This search concerns ScS (rock salt) and its volume per atom. The target is 15.64 Å³, with a tolerance of 0.30 Å³. The setting to vary is the share of S replaced by N, and the runs use PET-OMAD-S in UPET. The available settings are limited to 0, 25, 50, 75 and 100 %.

At 100 %, the first run gives 11.14 Å³. The first run was made at a setting at one end of the range, and its value was too low, so only settings on one side remain. The next run therefore uses 50 %, which gives 14.05 Å³. The last two runs define a straight line. That line meets the target at about 23 %. The next run is at the nearest available setting, 25 %, and gives 15.53 Å³. That meets the target of 15.64 Å³. No further runs are needed.